**Searching crystals of three elements for a wanted shear modulus**

Problem: which of 10 crystals of three elements has a shear modulus of 197.4 GPa, to within 5.0 GPa? We calculate the shear modulus with PBEsol in VASP, one candidate at a time. Earlier calculations give the mean nearest-neighbour distance of each candidate, as listed in the table below.

```
candidate          mean nearest-neighbour distance (Å)
Ag4Br3Cl (Pm-3m)                                 2.811
Y3HfN4 (Cmmm)                                    2.325
In2HgTe4 (I-4)                                   2.812
TaWMo2 (P2/m)                                    2.732
HfV5N6 (P-6m2)                                   2.057
BaLi2Se2 (I4/mmm)                                2.719
CaAl2C2 (P-3m1)                                  2.176
Ba4Bi2O (I4/mmm)                                 3.029
Ba2TeS (P4/mmm)                                  3.336
TaW2Mo (Cmm2)                                    2.718
```

In earlier work on crystals of three elements, crystals with a larger mean nearest-neighbour distance mostly had a lower shear modulus. We rely on this trend, within crystals of three elements, to pick the next candidate.

For Ba4Bi2O, the first crystal we calculate, the shear modulus is 20.5 GPa. With the value too low, the next choice is HfV5N6, which has a smaller mean nearest-neighbour distance of 2.057 Å and gives 199.2 GPa. This is the crystal that meets the target of 197.4 GPa, so the search is complete.